Finding the biaxial strain in the (100) plane that gives MgWS4 (P2/c) a set mean nearest-neighbour distance

At which biaxial strain in the (100) plane does the mean nearest-neighbour distance of MgWS4 (P2/c) come to 2.313 Å, within 0.001 Å? We find out with PBEsol in the unnamed plane-wave code. Our data set gives results at -4.5, -3, -1.5 and 0 % only.

We begin with 0 %. This gives 2.319 Å. Our current result is too high. Because stretching a crystal usually moves its atoms apart, we choose −1.5 % next. That run gives 2.313 Å. The result is within the tolerance, so no further run is needed.